Tuning the Fermi velocity of WMoN2 (P-6m2) by varying the biaxial strain in the (0001) plane

The task is to find the biaxial strain in the (0001) plane at which WMoN2 (P-6m2) has a Fermi velocity of 5.434 ×10⁵ m/s, within 0.020 ×10⁵ m/s. The calculations are carried out with BLYP in Quantum ESPRESSO 7.5. The set of available settings is limited to -2, -1, 0, +1 and +2 %.

A first run at +1 % yields 5.542 ×10⁵ m/s.
The result is above the target. To find which way to go, we make a second run at 0 %, which gives 5.615 ×10⁵ m/s.
A straight line through the last two runs reaches the target at about +2.5 %. The nearest available setting is +2 %, which gives 5.448 ×10⁵ m/s.
That is within the tolerance, so the search finishes after three runs.